The aim here is to find the biaxial strain in the (001) plane at which Ba2LaNbO6 (C2/m) has a volume per atom of 15.284 Å³, within 0.030 Å³. The volume per atom was calculated with PBEsol in the unnamed code. Runs could be performed only at -3.6, -2.4, -1.2 and 0 %.

At 0 %, the first calculation yields 15.817 Å³.

Our value is too high. We know that stretching a crystal usually gives it more volume, so the next setting to try is -1.2 %, and it yields 15.634 Å³.

Fitting a straight line to the last two points gives an estimate of about -3.5 %. The next run is at the nearest available setting, -3.6 %, and gives 15.268 Å³.

This is within the tolerance, so the search is complete.